### Finding the strain along [010] under uniaxial stress at which Si2GeN4 (P2_1/m) reaches a chosen mean nearest-neighbour distance

For Si2GeN4 (P2_1/m), the question is what strain along [010] under uniaxial stress gives a mean nearest-neighbour distance of 1.7459 Å, within 0.0004 Å. Runs at different settings were calculated in UPET with PET-OMAD-S+D3(BJ). No settings other than -2, -1, 0, +1 and +2 % can be used in the calculations.

The search starts at 0 %, where the result is 1.7427 Å. The current result is too low. From physics it is known that stretching a crystal usually moves its atoms apart. Following this, the next run used +1 % and gave 1.7447 Å. The last two results suggest, using a straight line, that the target lies at about +1.6 %. The run at +2 %, the nearest available setting, gives 1.7468 Å. Between +1 % and +2 % there are no further settings to try, and the target of 1.7459 Å lies between their results without either being within the tolerance. The closest result is 1.7468 Å, obtained with +2 %. A straight line between the two points crosses the target at about +1.6 %.